For Li2S (antifluorite), the pressure is sought that gives a mean nearest-neighbour distance of 2.33 Å to within 0.01 Å. Each setting is evaluated with WC in SIESTA. Because the runs were restricted to 0, 5, 10, 15 and 20 GPa, intermediate settings are not considered here.

The search begins at 0 GPa, where the result is 2.48 Å. It is known that pressure usually brings the atoms closer together. With the current value too high, the search therefore continues at 5 GPa, where the result is 2.39 Å. A straight line through the last two runs reaches the target at about 8.3 GPa. The nearest available setting is 10 GPa, which gives 2.34 Å. That value is acceptable, and the search is complete.